The exercise asked which of 13 films with (100) faces had a minimum direct gap of 0.81 eV, within 0.10 eV. The minimum direct gap was calculated with r2SCAN in the unnamed code, one candidate at a time. Earlier calculations had given the mean nearest-neighbour distance for every candidate. These values are collected in the following table.

\begin{tabular}{lrrr}
\hline
candidate & crystal structure & film & mean nearest-neighbour distance (Å) \\
\hline
Al2GaInN4(100) & I-4 & 11.3 Å & 1.883 \\
LiGeBO4(100) & I-4 & 9.0 Å & 1.564 \\
MgTaNbO6(100) & P-42\_1m & 4.7 Å & 1.871 \\
CdHg2Se2S(100) & Cmc2\_1 & 12.8 Å & 2.580 \\
GaInAg2Se4(100) & I-4 & 6.0 Å & 2.431 \\
Cd4HgTe4Se(100) & Imm2 & 9.1 Å & 2.722 \\
GeSn4Te5(100) & I4 & 14.7 Å & 2.903 \\
Rb2SiI5Br(100) & I4mm & 7.9 Å & 2.845 \\
KAgSb2S4(100) & C2 & 6.8 Å & 2.533 \\
Lu2Si3N4O3(100) & P-42\_1m & 3.8 Å & 1.762 \\
HfTiO4(100) & – & 12 Å, O at the surface & 1.894 \\
Mg2InCuS4(100) & I-42m & 14.0 Å & 2.382 \\
SrS3(100) & Aea2 & 10.1 Å & 2.301 \\
\hline
\end{tabular}

Among films with (100) faces, earlier results showed that the minimum direct gap was mostly smaller where the mean nearest-neighbour distance was larger. The search followed this trend.

The search started with HfTiO4(100). Its minimum direct gap was 3.97 eV. The last value exceeded the target, so GeSn4Te5(100), with its larger mean nearest-neighbour distance of 2.903 Å, was calculated next, giving 0.81 eV. With the value inside the tolerance around the target of 0.81 eV, this crystal was the answer, found after two runs.